## Target formation energy: a search across crystals that contain zirconium

To find which of 14 crystals that contain zirconium has a formation energy of -2.32 eV/atom within 0.10 eV/atom, I calculated the candidates one by one with LDA in SIESTA 5.4.2.

For all candidates, the mean atomic mass is known beforehand. The values are listed below.

<table>
<tr><th>candidate</th><th>mean atomic mass (u)</th></tr>
<tr><td>ZrSiC2 (Cm)</td><td>35.8</td></tr>
<tr><td>Zr2TaWSi4 (Pm)</td><td>82.4</td></tr>
<tr><td>ZrTaAlC (P3m1)</td><td>77.8</td></tr>
<tr><td>ZrN (NiAs type)</td><td>52.6</td></tr>
<tr><td>ZrTaTeS3 (P3m1)</td><td>82.7</td></tr>
<tr><td>ZrNbTeS3 (P3m1)</td><td>68.0</td></tr>
<tr><td>SrCaZr2O6 (I-42m)</td><td>40.6</td></tr>
<tr><td>ZrSeS2 (Pm)</td><td>58.6</td></tr>
<tr><td>ZrWTeS3 (P3m1)</td><td>83.1</td></tr>
<tr><td>Zr2HfAlN (Cmcm)</td><td>80.4</td></tr>
<tr><td>Ba3CaZr4O12 (P-42m)</td><td>50.4</td></tr>
<tr><td>Sc2ZrNbAg4 (Pmm2)</td><td>88.2</td></tr>
<tr><td>ZrNb2CN2 (Immm)</td><td>52.8</td></tr>
<tr><td>ZrInN2 (P4/mmm)</td><td>58.5</td></tr>
</table>

Earlier results for crystals that contain zirconium show that those with a higher mean atomic mass mostly have a higher formation energy. I used this to guide the choice of the next candidate.

The first candidate is ZrTaTeS3, whose formation energy comes out as -1.28 eV/atom. To bring the result down, I turned to ZrNbTeS3, which has a lower mean atomic mass of 68.0 u. Its result is -1.30 eV/atom. Since the result exceeds the target, the next candidate has a lower mean atomic mass. I took ZrNb2CN2 (52.8 u) and obtained -1.54 eV/atom. Because this is too high, I picked SrCaZr2O6 next, with a lower mean atomic mass (40.6 u). The calculation yields -3.78 eV/atom. The last two results, joined by a straight line, point to a mean atomic mass of about 48.6 u. Among those left, Ba3CaZr4O12 is closest, at 50.4 u. It yields -3.76 eV/atom. Because this is too low, I picked ZrN next, with a higher mean atomic mass (52.6 u). The calculation yields -2.37 eV/atom. The search therefore ends here, with this crystal as the one sought.